**Finding a crystal with a chosen elastic constant C33 among crystals of space group I-4m2**

Among 10 crystals of space group I-4m2, we look for one whose elastic constant C33 comes to 453.92 GPa, allowing 10.00 GPa either way. We calculate the elastic constant C33 with PBE in VASP, one crystal at a time. Before we begin, it helps to look at the formation energy of each candidate. The values come from earlier calculations and are shown below.

| candidate | formation energy (eV/atom) |
|---|---|
| Ga3As2P | -0.363 |
| ZrFePdSi2 | -0.680 |
| Al3As2P | -0.528 |
| Ga3SbAs2 | -0.258 |
| LaNbSi2O8 | -2.794 |
| Li2LuInO4 | -2.375 |
| Al3Sb2As | -0.240 |
| YTaSi2O8 | -2.961 |
| In3As2P | -0.232 |
| ZrNiPtSi2 | -0.848 |

Earlier results for crystals of space group I-4m2 show that those with a higher formation energy mostly have a lower elastic constant C33. We can use this to guide our choice among the candidates.

We start with Al3Sb2As, whose elastic constant C33 comes out as 82.13 GPa.

Too low, so next comes YTaSi2O8 with a lower formation energy of -2.961 eV/atom, giving 460.40 GPa.

This matches the target of 453.92 GPa, so this crystal is the one we were looking for. The search took two runs.